**Searching crystals that contain sodium for a given formation energy**

I look among 12 crystals that contain sodium for one with a formation energy of −0.4688 eV/atom, within 0.0900 eV/atom. Each candidate is calculated separately with PBEsol in Quantum ESPRESSO. The table below lists the mean nearest-neighbour distance of each candidate, taken from earlier calculations.

| candidate | structure | mean nearest-neighbour distance (Å) |
|---|---|---|
| NaTi2O4 | Imm2 | 1.943 |
| CsNa2CuSe2 | P4mm | 2.678 |
| Na2MoSnO6 | R-3 | 2.009 |
| NaLiMgGeO4 | C2/m | 1.988 |
| NaGaSe2 | I-42d | 2.527 |
| NaMoO2 | R-3m | 2.159 |
| KNaTaNbO6 | F-43m | 2.147 |
| Na3PSe4 | I-43m | 2.504 |
| NaScSi2O6 | C2/c | 1.740 |
| K2NaAs | P6_3/mmc | 3.251 |
| BaNaHfBiO6 | F-43m | 2.229 |
| NaCaBO3 | C2/c | 1.734 |

For crystals that contain sodium, a larger mean nearest-neighbour distance has mostly gone with a higher formation energy in earlier results, and this guides my choice.

I begin the search with NaLiMgGeO4 and obtain −2.1049 eV/atom. Too low. The next candidate should have a larger mean nearest-neighbour distance, so I pick CsNa2CuSe2 (2.678 Å), which gives −0.5058 eV/atom. That fits −0.4688 eV/atom within the tolerance, and the search ends after two runs.